# How the volume per atom of Zn6TeSe3S2 (Cm) depends on strain along [010] under uniaxial stress: status of the search

My target is a volume per atom of 23.081 Å³ for Zn6TeSe3S2 (Cm), with a tolerance of 0.020 Å³. I vary the strain along [010] under uniaxial stress and calculate each setting with PET-OMat-S in UPET. My runs are restricted to -3.6, -2.4, -1.2 and 0 %.

My first calculation was at 0 %. The result is 23.331 Å³. The value so far was too high. Since stretching a crystal usually gives it more volume, I moved to -1.2 %, on the side this points to, and obtained 23.206 Å³.

Drawing a straight line through the last two results, I estimate the target at roughly -2.4 %. I ran the closest available setting, -2.4 %, and got 23.075 Å³. This meets the target within the tolerance, so I concluded the search after three runs.

For reference, here are the runs from this report in the order in which I carried them out.

\begin{tabular}{lr}
\hline
strain (\%) & volume per atom (Å³) \\
\hline
0 & 23.331 \\
-1.2 & 23.206 \\
-2.4 & 23.075 \\
\hline
\end{tabular}